Using MACE with MACE-MPA-0, we calculate the density of 12 crystals that contain oxygen one at a time, until one reaches 3.915 g/cm³ within 0.100 g/cm³.

We already know the mean atomic mass of each crystal, and the table gives these values.

| candidate | mean atomic mass (u) |
|---|---|
| Sc2Al3In3O12 (R3) | 35 |
| HfGeN2O (Cc) | 59 |
| SrSc2ZrO6 (R32) | 36 |
| ZrHfSiSnO8 (Pmmm) | 45 |
| ZnSn2O3 (Immm) | 58 |
| Hf2SiSnO8 (Imm2) | 53 |
| Al2CdSnO6 (P-6m2) | 38 |
| Sc2SiSnO7 (Cm) | 32 |
| NaLiTa2O6 (Amm2) | 49 |
| ZrHf2SiO8 (R3m) | 50 |
| ZrSn2Pb3O9 (P-3m1) | 73 |
| ZrTiO4 (Pc) | 34 |

Among crystals that contain oxygen, a higher mean atomic mass has mostly gone together with a higher density in earlier results. This helps us decide which candidate to try next. The first candidate is ZrSn2Pb3O9, and its density comes out as 8.443 g/cm³. That lies above the target, so we look for a lower mean atomic mass. The choice is Sc2SiSnO7, whose mean atomic mass is 32 u, and the result is 3.960 g/cm³. That matches the target of 3.915 g/cm³, so this is the crystal we wanted, and the search is complete after two runs.